## On the choice of thickness of a film with (10-10) faces that gives TaSiC2 (P6_3mc) a desired mean nearest-neighbour distance

This section follows a search for the thickness of a film with (10-10) faces that gives TaSiC2 (P6_3mc) a mean nearest-neighbour distance of 1.8963 Å, within 0.0020 Å, the mean nearest-neighbour distance being calculated with PBE in GPAW. Only the settings 5.6, 8.4, 11.1 and 13.9 Å are open to calculation, which means that the value in question has to be located within this fixed set.

A first calculation at 11.1 Å yields 1.9311 Å. The value so far lies above the target, but one run alone does not reveal the direction in which to move, so a second is made at 5.6 Å, giving 1.8958 Å. The value is within the tolerance, so the search stops at this point.